Searching crystals that contain gallium for a crystal with a target effective electron mass

I wanted to find which of 14 crystals that contain gallium has an effective electron mass of 0.08 mₑ, within 0.02 mₑ, calculating the effective electron mass for one candidate at a time with PBE in CP2K. The geometries come from a prior relaxation with PBEsol. For each candidate, the minimum direct gap from earlier calculations is as follows.

\begin{tabular}{lr}
\hline
candidate & minimum direct gap (eV) \\
\hline
ScAl2GaN4 (R-3m) & 2.2 \\
Sc2AlGaN4 (P3m1) & 2.7 \\
GaHO2 (Pnma) & 3.6 \\
Al2Ga4AsP5 (Cm) & 1.4 \\
GaCl2 (Pnna) & 3.5 \\
Al5Ga2InSb2As6 (Pm) & 0.6 \\
Al2Ga3InN6 (P31m) & 2.2 \\
ScGaN2 (R3m) & 2.3 \\
AlGa4Sb5 (I-4) & 0.4 \\
LaGaO3 (R-3c) & 3.8 \\
GaCuSeS (Cc) & 0.5 \\
Y2ScGaN4 (R-3m) & 1.4 \\
LuGaO3 (C2/m) & 2.9 \\
ScGa5N6 (Cm) & 2.2 \\
\hline
\end{tabular}

To choose among the candidates, I rely on earlier results for crystals that contain gallium, which show that those with a larger minimum direct gap mostly have a larger effective electron mass.

I began with GaHO2, whose effective electron mass I calculated as 0.30 mₑ. To bring the value down, I picked Sc2AlGaN4, with a smaller minimum direct gap (2.7 eV), and got 0.34 mₑ. The result for Sc2AlGaN4 moved away from the target, against the rule of thumb, so minimum direct gap alone does not settle the matter. I continued the search. Since the value exceeds the target, I took Al2Ga4AsP5, whose minimum direct gap is smaller at 1.4 eV. The result was 0.16 mₑ. The two latest results, joined by a straight line, point to a minimum direct gap of roughly 0.8 eV. I chose Al5Ga2InSb2As6, whose minimum direct gap of 0.6 eV is closest, and got 0.07 mₑ. This crystal is the one I was looking for.